# The maximum zone-centre phonon frequency without LO shift of crystals of two elements and the search for a target value

The question in this part is which of 14 crystals of two elements has a maximum zone-centre phonon frequency without LO shift of 70.48 cm⁻¹, within 10.00 cm⁻¹, where the maximum zone-centre phonon frequency without LO shift is calculated for one candidate at a time with MACE-MPA-0 in MACE. For each of the candidates, the mean nearest-neighbour distance had already been calculated previously, and the values are listed below.

```
candidate             mean nearest-neighbour distance (Å)
NbAl12 (Im-3)                                       2.757
Zn3Pt (P-6m2)                                       2.677
Mg2Ge (antifluorite)                                2.766
BaB6 (Pm-3m)                                        1.935
TaRu (CsCl type)                                    2.743
Ga3Sn (Cm)                                          2.598
LiAl (Fd-3m)                                        2.746
NbRu3 (Cu3Au type)                                  2.772
InSb (P4/mmm)                                       3.250
Ta2Ga (P6_3/mmc)                                    2.697
V2Co (antifluorite)                                 2.398
Au8S (Immm)                                         2.555
NiAg3 (Cu3Au type)                                  2.845
GePb9 (R3m)                                         2.940
```

For crystals of two elements, earlier results indicate that a larger mean nearest-neighbour distance usually goes together with a lower maximum zone-centre phonon frequency without LO shift. This helped in deciding which candidate to try. The search begins with NbRu3, for which the calculation gives 157.86 cm⁻¹. Since the result is too high, I chose a crystal with a larger mean nearest-neighbour distance next, namely NiAg3 (2.845 Å), and it gives 170.90 cm⁻¹. The value for NiAg3 moved away from the target instead of toward it, so the mean nearest-neighbour distance is not the whole story, and further candidates were tried. Because the last result is too high, GePb9 was taken next, as its mean nearest-neighbour distance of 2.940 Å is larger, and the calculation gives 154.19 cm⁻¹. The result is too high, which points to a larger mean nearest-neighbour distance. The next candidate is therefore InSb, with a mean nearest-neighbour distance of 3.250 Å, and it gives 76.69 cm⁻¹. This meets the target of 70.48 cm⁻¹ within the tolerance, so the search ends with this crystal after four runs.